Among crystals of four elements, one crystal with the wanted formation energy

This search covers 12 crystals of four elements. The target is a formation energy of -2.476 eV/atom, within 0.100 eV/atom, calculated with SevenNet-0+D3(BJ) in SevenNet 0.13.0 for one candidate at a time.

Earlier calculations give the volume per atom of each candidate, listed below.

```
candidate   structure  volume per atom (Å³)
ZnCdP2O6           R3                  15.0
Sc2AlGaO6          Cm                  11.1
ZnCd2HgTe4         Cm                  33.0
BaSrZr2O6        Cmmm                  14.7
MgZn2Cd3O6         C2                  14.2
ZrAl2PbO6         R32                  10.5
ScAlGa2O6        C2/m                  10.2
SrZnSbF        P4/nmm                  21.6
TiZn2SnO6          R3                  11.1
La2AlGaO6         R-3                  11.4
NbSbN2Cl2         R3m                  17.9
NbAlPb2O6        Amm2                  12.5
```

Among crystals of four elements, a larger volume per atom has in earlier results mostly gone with a higher formation energy. The search makes use of this.

1. The calculation for TiZn2SnO6, the first candidate, gives a formation energy of -2.022 eV/atom.
2. As the value is above the target, ScAlGa2O6 is tried next, having a smaller volume per atom (10.2 Å³). It yields -2.524 eV/atom.

This crystal is the one sought, and the search ends here.